Which of 9 sheets that contain sulfur has an electron affinity of 4.20 eV, within 0.05 eV? The electron affinity is calculated with PBE in SIESTA, one candidate at a time. All structures had first been relaxed, using PBE+D3(BJ).

The band gap of the candidates, taken from earlier calculations, is listed below.

```
candidate           form  band gap (eV)
WMoS4       single layer           1.82
PtS2            3 layers           0.57
ZrHf2S6         4 layers           0.97
W2MoSe2S4   single layer           1.78
MnS2        single layer           0.72
MoS2            3 layers           1.02
PtSnS4          2 layers           1.23
HfSn2S6         2 layers           0.89
Re2WMo2S10  single layer           0.32
```

Earlier results for sheets that contain sulfur show that those with a larger band gap mostly have lower values of electron affinity. This guides the choice.

For PtS2, the first candidate, the electron affinity is 4.91 eV. This is more than the target, which points toward a larger band gap. MoS2, with 1.02 eV, gives 4.20 eV. The search therefore ends here with the crystal sought.